The search concerns 10 crystals of space group P2/m. The aim is to find one with a formation energy of -0.856 eV/atom ± 0.060 eV/atom, calculating the candidates one at a time with PET-OMAD-S in UPET 0.3.1.

For all candidates, the mean atomic mass is known in advance. The values are as follows.

| candidate | mean atomic mass (u) |
|---|---|
| TiNbC2 | 41.2 |
| Cd6Te5Se | 116.0 |
| TiTaC2 | 63.2 |
| Sc4Al3InN8 | 30.5 |
| Sc4AlGa2InN8 | 35.8 |
| TiPd2PtGe2 | 100.2 |
| SiGeSn2 | 84.5 |
| Sc3AlN4 | 27.2 |
| Nb3Ag | 96.6 |
| TiTaAl8 | 44.5 |

The choice is guided by earlier results for crystals of space group P2/m. In these, a higher mean atomic mass mostly accompanies a higher formation energy.

The search starts with Sc4Al3InN8, which gives -1.400 eV/atom. To raise the value, a candidate with a higher mean atomic mass is taken: TiTaC2, at 63.2 u. The result is -0.885 eV/atom. The target was -0.856 eV/atom. This crystal meets it within the tolerance, so the search stops here.